**Tuning the volume per atom of AlFe7 (I4/mmm) by biaxial strain in the (001) plane**

Target: a volume per atom of 10.76 Å³ for AlFe7 (I4/mmm), within 0.02 Å³. I vary the biaxial strain in the (001) plane and calculate with LDA, using the unnamed plane-wave code. I have no settings other than 0, +1.2, +2.4 and +3.6 % to work with.

First run, at 0 %: 10.56 Å³. So far the result is too low. I know that stretching a crystal usually gives it more volume. That points to +2.4 %, and there I got 10.77 Å³.

That is within the tolerance, so I stop here. Interpolating between runs, I expect exactly 10.76 Å³ at about +2.29 %.